In this example, the question is at which biaxial strain in the (100) plane the band gap of GeO2 (rutile) reaches 1.355 eV, within 0.030 eV. To answer it, we run calculations with PBEsol in Quantum ESPRESSO. Before you choose, check which settings are available. The calculations exist only for 0, +1.5, +3 and +4.5 %.

At 0 %, the first run comes out at 1.574 eV. The first run already used a setting at the end of the range, and its value came out too high. That leaves only the settings on one side of it, so the next run uses +1.5 %. It gives 1.363 eV. Since this lies within the tolerance, no further runs are needed.